### Determination of the biaxial strain in its plane at which MoSe2 (single layer) attains a specified ionisation energy

Calculations with PBEsol in VASP are used to establish the biaxial strain in its plane that gives MoSe2 (single layer) an ionisation energy of 5.391 eV, to within 0.006 eV. Runs are limited to the following settings: 0, +0.75, +1.5 and +2.25 %.

At +1.5 %, a value of 5.428 eV is obtained. This is too high. Since one run does not show which direction to take, a second run is made at +2.25 %, giving 5.467 eV. A straight line through the last two runs reaches the target at about +0.79 %. The nearest available setting, +0.75 %, gives 5.392 eV. With this result inside the tolerance, the search is complete after three runs.